SevenNet-l3i5 calculations in SevenNet, done one candidate at a time, are used to find which of 11 crystals that contain titanium has a Debye temperature within 10.00 K of 363.03 K. The following table collects the volume per atom of the candidates, as obtained in earlier calculations.

```
candidate,structure,volume per atom (Å³)
TiIn2Co5N2,I4/mmm,11.927
TiO2,Fd-3m,24.786
BaSrTiSnO6,F-43m,13.492
HfTiCd2O6,R3,12.342
Ti3NbCo8,R3m,12.370
Ti2SnPb3O9,P-3m1,13.174
Hf2TiNbO8,Cm,13.483
HfTi3N4,Pm-3m,10.219
Zr2HfTiN4,I-4m2,11.535
ZrTiMo2C4,C2/m,11.005
HfTiN2,C2/m,10.791
```

For crystals that contain titanium, earlier results suggest that the Debye temperature is mostly lower where the volume per atom is larger. We use this as a guide.

First, Zr2HfTiN4 is calculated, with a result of 575.49 K. Because the last result is too high, the next choice is BaSrTiSnO6, a crystal with a larger volume per atom (13.492 Å³). It gives 537.43 K. The result is too high. Going to a larger volume per atom leads us to TiO2 (volume per atom 24.786 Å³), with a result of 362.83 K. After three runs, TiO2 gives 362.83 K, which meets the target of 363.03 K.